We search 13 crystals that contain aluminium for a minimum direct gap of 1.876 eV, within 0.100 eV. Candidates are calculated one by one with r2SCAN in VASP 6.6.1. Each candidate's formation energy, taken from earlier calculations:

```
candidate	formation energy (eV/atom)
La2YAlO6 (P-6m2)	-3.5983
ScAlN2 (P-6m2)	-1.6485
AlGaCdTe4 (I-4)	-0.5245
YAlN2 (P3m1)	-1.4591
YAl3InN5 (Imm2)	-1.0779
MgAlInO4 (Imma)	-2.6689
Y2Al3N5 (Immm)	-1.3392
Al4Sb2AsP (Pm)	-0.4010
NbAlO4 (P2/c)	-3.1392
ScAl3Ga4N8 (Pm)	-1.1674
ZnAl4As4S (R3m)	-0.6973
Al5GaAs6 (Pmm2)	-0.6013
Mg3Sc2Al3InO12 (Cm)	-3.1829
```

Earlier results on crystals that contain aluminium show formation energy and minimum direct gap moving in opposite directions in most cases. So a higher formation energy points to a smaller minimum direct gap.

We start with YAl3InN5, which gives 2.007 eV.

That is too high. So we take a crystal with a higher formation energy: ZnAl4As4S, at -0.6973 eV/atom. It gives 1.910 eV.

This crystal fits. No further candidate is needed.